**Finding the share of Nb replaced by Ba that gives Nb (bcc) the right density of states near the Fermi level**

The aim here is to find the share of Nb replaced by Ba at which the density of states near the Fermi level of Nb (bcc) reaches 1.429 states/eV per atom, within 0.009 states/eV per atom. Calculations with vdW-DF3-opt1 in Quantum ESPRESSO provide the answer. Because runs can only be performed at 0, 3.12, 6.25 and 12.5 %, the question comes down to choosing among these settings.

The first run, at 12.5 %, gives 1.243 states/eV per atom. Since the opening run was already at an extreme setting and fell short, the search could only move in one direction from there. It turned next to 6.25 %, which yields 1.303 states/eV per atom.

Since the last step was on course but too small, the next run is placed further along, at 0 %, and yields 1.430 states/eV per atom. That is within the tolerance, so the search ends there, after three runs. Interpolation suggests that precisely 1.429 states/eV per atom corresponds to a setting of about 0.05 %.